Locating a required band gap among crystals that contain aluminium

From a set of 9 crystals that contain aluminium, a crystal with a band gap of 3.8 eV, within 0.2 eV, is to be found. For this, optB86b-vdW calculations in VASP 6.6.1 are carried out on one candidate after another. The underlying structures are those obtained from an earlier relaxation with PBE. For all candidates, the mean atomic mass is available beforehand, as listed below.

| candidate | mean atomic mass (u) |
|---|---|
| TiAlWC (R3m) | 68 |
| AlBN2 (P3m1) | 16 |
| AlInCdO4 (Imma) | 45 |
| Ta3Al5 (Pmmm) | 85 |
| Al2InAs3 (P3m1) | 66 |
| LuAlO3 (R32) | 50 |
| LaScAl2O6 (P2_1/c) | 33 |
| Al2FeRu (P4/mmm) | 53 |
| AlCu (P3m1) | 45 |

For crystals that contain aluminium, the band gap is mostly smaller where the mean atomic mass is higher, according to earlier results. This relation informs the selection. For Ta3Al5, the first candidate, the result is 0.0 eV. As the value is too low, a candidate with a lower mean atomic mass is selected, namely AlInCdO4, with 45 u. Its result is 1.4 eV. The result lies below the target. Moving to a lower mean atomic mass, the next candidate is AlBN2 (16 u), which gives 4.2 eV. This is above the target, so a crystal with a higher mean atomic mass is taken next. The choice is LaScAl2O6, whose mean atomic mass is 33 u, and it gives 3.8 eV. This result, 3.8 eV for LaScAl2O6, satisfies the target, and the search concludes.